NbRu (P4/mmm): search over shear strain between [110] and [001] for a target mean nearest-neighbour distance

Using PBE in GPAW 26.7.0, I vary the shear strain between [110] and [001] until the mean nearest-neighbour distance of NbRu (P4/mmm) is 2.72 Å to within 0.01 Å. The settings open to me are 0, +1.2, +2.4 and +3.6 %, and nothing else.

Starting at +1.2 %, I get 2.74 Å.

Above target. One run is not enough to choose a direction, so next is +2.4 %, giving 2.72 Å. Good enough: the result is within tolerance, and I made two runs in total.